We want the density of states near the Fermi level of YCu (CsCl type) to be 0.834 states/eV per atom, within 0.004 states/eV per atom, and vary the thickness of a film with (110) faces to get there. The calculations use r2SCAN in VASP. These values rest on structures relaxed earlier with PBE. The calculations are limited to 7.4, 9.8, 12.3 and 14.7 Å, and no other settings are possible.

A first calculation at 14.7 Å gives 0.731 states/eV per atom.
Next run: 9.8 Å, which gives 0.824 states/eV per atom. It was chosen because the first run used a setting at one end of the range and gave too low a value, so all remaining candidates lie on one side.
The direction was right but the step too small. A run at 7.4 Å gives 0.834 states/eV per atom.
The run at 7.4 Å gives 0.834 states/eV per atom, close enough to 0.834 states/eV per atom. The search is finished after three runs.